Our aim is a strain normal to the plane of -3.8 % for Sn (diamond), within 0.4 %, by choosing the biaxial strain in the (001) plane. We find the right setting through MACE-MPA-0 calculations done with MACE. For this question, results are available only for -3, -1.5, +1.5 and +3 %.

We begin at +1.5 %, which gives -1.9 %.

The result is too high. Physics helps with the next choice here: a crystal that is stretched in a plane usually gets thinner across it. Following this, we move to +3 %, which gives -4.0 %. With this, the target of -3.8 % is met within the tolerance, and we stop.